The aim is a volume per atom of 12.991 Å³ for NaSbO3 (R-3), with a tolerance of 0.020 Å³. The required biaxial strain in the (0001) plane is located by a series of PBEsol calculations in VASP. The settings considered here are restricted to -1, -0.5, 0, +0.5 and +1 %.

A first calculation at 0 % gives 13.164 Å³. It is known that stretching a crystal usually gives it more volume. With the current value too high, the calculation was therefore repeated at -1 %, which yielded 12.982 Å³.

The result is therefore sufficiently close to the target of 12.991 Å³, and no further runs were needed. An exact value of 12.991 Å³ would correspond, by interpolation between the runs, to roughly -0.951 %.